You wanted to know what biaxial strain in the (001) plane brings the volume per atom of CdSe (zinc blende) to 28.09 Å³, give or take 0.02 Å³. I ran PBEsol calculations in VASP to find out. Bear in mind that the only settings available for runs are -1, 0, +1 and +2 %.

At +2 %, the starting point, the result was 28.51 Å³. So far the value had come out too high. As stretching a crystal usually gives it more volume, the sensible next step was +1 %, and that run gave 28.38 Å³. Drawing a straight line through the last two results gives about -1.2 % for the target. The closest setting I could use was -1 %, and there the result was 28.08 Å³. That falls within the tolerance, so no further runs were needed.